### Biaxial strain in the (001) plane as a control on the minimum optical phonon frequency of Si2GeSn (Pmm2)

Goal: a minimum optical phonon frequency of 94.6 cm⁻¹ for Si2GeSn (Pmm2), within 0.4 cm⁻¹, by choice of biaxial strain in the (001) plane. The runs are done with PET-MAD-S 1.6 in UPET. Only the settings 0, +1, +2 and +3 % are available for runs.

A first run at 0 % returns 89.9 cm⁻¹. The first result, taken at an end of the range, was too low. This leaves only one direction open. Running with +1 % gives 91.6 cm⁻¹. A straight line through the last two runs reaches the target at about +2.8 %. The nearest available setting is +3 %, which gives 98.2 cm⁻¹. The linear estimate from the last two runs is about +1.9 %. We use the closest setting, +2 %, and get 94.5 cm⁻¹. This meets the target of 94.6 cm⁻¹ within the tolerance, and the search stops.